The question is which of 14 crystals that contain strontium has a formation energy of −0.78 eV/atom, within 0.10 eV/atom. The formation energy is calculated with PBE in VASP, one candidate at a time.

Earlier calculations give the volume per atom for every candidate. The table lists them.

```
candidate       structure  volume per atom (Å³)
Ba2SrTi3O9           Cmmm                 12.75
Sr2Pb2BiAs2Cl3         Cm                 31.00
SrCo3Ni6As5      P6_3/mmc                 14.53
SrLiLaHf3O9          P3m1                 14.09
SrCa2CrBi3           Cmce                 34.04
Sr2TiNbO6           Fm-3m                 12.82
Sr2NbBiO6            Pmm2                 17.48
Sr2Li2AsP            Pmm2                 23.53
Sr3Ni6Sb4P2          Immm                 19.50
NaSr4Fe10P10         I4/m                 16.39
SrPd4Pt              Cmmm                 19.04
BaSrCd4As4          P-3m1                 27.41
BaSrHfTiO6         P4/nmm                 13.65
SrFeNO2            P4/mmm                 11.48
```

Among crystals that contain strontium, a larger volume per atom mostly goes with a higher formation energy. Earlier results show this. The search uses it as a guide.

Run 1: SrPd4Pt. Result: −0.42 eV/atom. The last result is too high. A crystal with a smaller volume per atom is next. This is NaSr4Fe10P10, with a volume per atom of 16.39 Å³. It gives −0.78 eV/atom. This crystal matches the target of −0.78 eV/atom. The search is complete after two runs.